**Picking a crystal from crystals of space group I4/mmm by its effective electron mass**

Using PBEsol in VASP, we calculate the effective electron mass of 11 crystals of space group I4/mmm one by one until a value of 0.58 mₑ, within 0.03 mₑ, turns up.

From earlier calculations, the band gap of each candidate is already known:

\begin{tabular}{lr}
\hline
candidate & band gap (eV) \\
\hline
Sr3Sc2S6 & 1.053 \\
Ca4Sb2O & 0.801 \\
Mg3Sn2O5 & 0.989 \\
Sc2SeO2 & 1.140 \\
RbAgO & 1.470 \\
Lu2MgO4 & 3.172 \\
Ba4Sb2O & 0.501 \\
CsAgO & 1.416 \\
YSc2GaN4 & 0.421 \\
Rb3Ca2Cl7 & 4.902 \\
Na2La2Ti3O10 & 2.102 \\
\hline
\end{tabular}

We choose candidates with one rule in mind: in earlier results for crystals of space group I4/mmm, those with a larger band gap mostly had a larger effective electron mass.

First up is RbAgO, which gives 0.50 mₑ. That's too low, so next is a crystal with a larger band gap: Na2La2Ti3O10, at 2.102 eV. It gives 0.58 mₑ. That matches the target within the tolerance. This crystal is the one we were looking for.